Picking one of the crystals of two elements by its maximum zone-centre phonon frequency without LO shift

The goal is a maximum zone-centre phonon frequency without LO shift of 314 cm⁻¹, within 20 cm⁻¹. The candidates are 11 crystals of two elements. We compute them one by one using RPBE in GPAW. From earlier calculations, we already know the volume per atom of each candidate. Here they are.

| candidate | structure | volume per atom (Å³) |
|---|---|---|
| Al2Pt | antifluorite | 17.878 |
| SiGe | zinc blende | 22.577 |
| NiSi2 | fluorite | 13.757 |
| GaN | wurtzite | 12.409 |
| PbF2 | fluorite | 18.661 |
| GaNi | CsCl type | 12.771 |
| YBi | rock salt | 32.592 |
| WC | zinc blende | 13.136 |
| Pd3Sn | Cu3Au type | 16.899 |
| HfPt | CsCl type | 18.884 |
| MgF2 | fluorite | 10.751 |

For crystals of two elements, a larger volume per atom mostly goes with a lower maximum zone-centre phonon frequency without LO shift. That is what earlier results show. So it guides which candidate we pick.

The search begins with Pd3Sn. Its maximum zone-centre phonon frequency without LO shift is 181 cm⁻¹. We fell short. So we pick GaN, which has a smaller volume per atom of 12.409 Å³. The result is 662 cm⁻¹. The last two results define a straight line. That line reaches the target near a volume per atom of 15.657 Å³. So we take NiSi2, at 13.757 Å³, and get 307 cm⁻¹. That result falls inside the tolerance. The search ends here with this crystal, after three runs.